For HfPt3Se5S3 (single layer), I searched for the share of Se replaced by Te that brings the lattice parameter a to 3.748 Å ± 0.005 Å. All runs used PBEsol in VASP 6.6.1. The available settings are limited to 0, 40, 60, 80 and 100 %, and I have no runs at any other value.

The first run, at 80 %, gave 3.720 Å. With the value too low and only one run done, I chose 100 % as a probe. It gave 3.749 Å. At 100 % I obtained 3.749 Å, which meets the target. In total I needed two runs.